## Determination of the pressure at which NiPt3Si3Ge (Pm) attains a given mean nearest-neighbour distance

The question to be answered is at which pressure the mean nearest-neighbour distance of NiPt3Si3Ge (Pm) reaches 2.3404 Å, within 0.0020 Å. It is answered by calculations with PBEsol in VASP 6.6.1. It is assumed that runs are possible at 0, 4, 8 and 16 GPa and at no other settings.

A starting value of 2.3775 Å is obtained at 0 GPa. The next setting is fixed by the observation that pressure usually brings the atoms closer together. As the present value is too high, the run is made at 8 GPa. It gives 2.3575 Å. Drawing a straight line through the two most recent results places the target at about 14.8 GPa. The calculation is carried out at 16 GPa, the setting closest to this, giving 2.3402 Å. With 2.3402 Å at 16 GPa, the result lies within the tolerance, and the search is ended after three runs.

All runs described above are listed below in the order in which they were carried out.

```
pressure (GPa)  mean nearest-neighbour distance (Å)
0                                            2.3775
8                                            2.3575
16                                           2.3402
```